**Locating the pressure at which NaBr (rock salt) attains a prescribed minimum direct gap**

This section follows a search for the pressure that gives NaBr (rock salt) a minimum direct gap of 3.83 eV, within 0.03 eV, the minimum direct gap being calculated with LDA in FLEUR MaX-R8.1. It should be said that the structures were not relaxed in these calculations but had been relaxed beforehand with PBEsol. Runs are possible at no settings other than 0, 1.5, 3 and 6 GPa, so the question can be answered only to within the spacing of this set.

A first calculation at 6 GPa yields 4.47 eV. The search began at an end of the available settings, where the result proved too high. With every remaining option on the opposite side, the natural next step was 3 GPa, and it produced 4.19 eV. Drawing a straight line through the last two points, one expects the target near -0.9 GPa. The run at 0 GPa, the nearest setting to this, yields 3.85 eV. This meets the target 3.83 eV within the tolerance, which concludes the search after three runs.